This search looks for the pressure that brings the mean nearest-neighbour distance of ZrTi2VSi4 (Pmmm) to 2.541 Å. A deviation of up to 0.002 Å is accepted. All runs use r2SCAN in VASP. Calculations could be carried out at 0, 3, 6 and 12 GPa and at no other settings.

Run one is at 0 GPa, with a result of 2.581 Å. The value obtained so far is too high. Since pressure usually brings the atoms closer together, the search moves to 3 GPa. This run gives 2.570 Å.

Fitting a straight line to the last two runs points to about 10.9 GPa. We take 12 GPa as the nearest option. The result is 2.542 Å. The result is within the tolerance. No further runs are needed.